**Selecting from crystals that contain oxygen by mean nearest-neighbour distance**

Calculations with PBE in VASP 6.6.1 are used to find which of 12 crystals that contain oxygen has a mean nearest-neighbour distance of 1.7802 Å. Candidates are taken one by one, and a deviation of up to 0.0200 Å is accepted. The table below gives the mean atomic mass of each candidate, known in advance.

| candidate | structure | mean atomic mass (u) |
|---|---|---|
| LiCoPO4 | Pnma | 23.0 |
| WSiO4 | I-4m2 | 46.0 |
| Ag6AsNO8 | P23 | 54.0 |
| SrTi2SnO6 | Amm2 | 39.8 |
| MgCd2MoO6 | I4/m | 44.1 |
| MoPbO3 | cubic perovskite | 70.2 |
| La2YAl3O9 | P-3m1 | 39.4 |
| NaInSi2O6 | C2/c | 29.0 |
| ScAsO4 | I4_1/amd | 30.6 |
| ScTi2BiO6 | R3 | 44.6 |
| SrTi2SnO6 | P4mm | 39.8 |
| Na12CuAgAu2O8 | Amm2 | 40.4 |

Among crystals that contain oxygen, a higher mean atomic mass mostly goes with a larger mean nearest-neighbour distance, according to earlier results. The search uses this as a guide.

The first candidate is ScTi2BiO6. Its mean nearest-neighbour distance comes out as 2.0595 Å. The value lies above the target, so the next candidate needs a lower mean atomic mass. LiCoPO4, with 23.0 u, gives 1.6858 Å. Joining the last two results by a straight line suggests a mean atomic mass of about 28.5 u. NaInSi2O6, at 29.0 u, is the nearest remaining candidate and gives 1.7561 Å. By a linear estimate from the last two results, the target lies near a mean atomic mass of 31.1 u. The closest candidate left is ScAsO4 (30.6 u). It gives 1.7940 Å. This crystal is the one that was looked for, and the search ends after four runs.